This section describes a search: at which biaxial strain in the (010) plane does the density of Gd3RuO7 (Cmcm) come to 8.18 g/cm³, within 0.01 g/cm³? The calculations were done with PBEsol, using VASP. For this question the available settings are -2.25, -1.5, -0.75 and 0 %. Intermediate values cannot be run.

At 0 %, the first calculation gives 8.05 g/cm³. The result so far is too low, and stretching a crystal usually lowers its density. On that basis the search continues with -0.75 %, which returns 8.12 g/cm³. A straight line through the last two runs reaches the target at about -1.39 %. The nearest available setting is -1.5 %, which gives 8.18 g/cm³. Since this is within the tolerance, we stop here.